## Finding the biaxial strain in the (001) plane at which Al4GaP5 (Cm) reaches a target mean nearest-neighbour distance

The question is at which biaxial strain in the (001) plane the mean nearest-neighbour distance of Al4GaP5 (Cm) reaches 2.354 Å, within 0.002 Å. This can be answered with calculations using PBEsol in VASP 6.6.1. Of all the settings one might want, only -2, -1, 0, +1 and +2 % can actually be computed.

I started at 0 %, which gives 2.365 Å.

The value so far is too high. Since stretching a crystal usually moves its atoms apart, the next setting to try is -1 %, which gives 2.353 Å. This result is close enough to 2.354 Å, and the search ends after two runs.